For CsCuAuCl3 (Ama2), we look for the strain along [100] under uniaxial stress that brings the transverse strain to -0.33 %, within 0.03 %. Each run uses PBE in the unnamed code. We can only run calculations at -1.6, -0.8, +0.8 and +1.6 %, so those are the settings we have to work with.

We begin with -1.6 %, which gives 0.35 %. Right now we are too high. Here the physics helps: a crystal that is stretched in one direction usually shrinks across it. That points us to -0.8 %, which gives 0.18 %. We take a linear estimate through the last two runs: about +1.60 %. The nearest available setting, +1.6 %, gives -0.33 %. Close enough: the result sits within the tolerance, so the search ends here.